The task is to find the pressure at which the volume per atom of ScAuGe (P6_3mc) reaches 17.46 Å³, to within 0.07 Å³. Calculations with PBEsol in the unnamed code are used to answer it. The settings that can be calculated are 0, 2.5, 5 and 10 GPa. Values in between cannot be run.

The first run, at 0 GPa, gives 18.20 Å³. It is known that pressure lowers the volume per atom. As the present value is too high, the next run uses 5 GPa, which returns 17.47 Å³. That lies within tolerance, and no further runs are needed.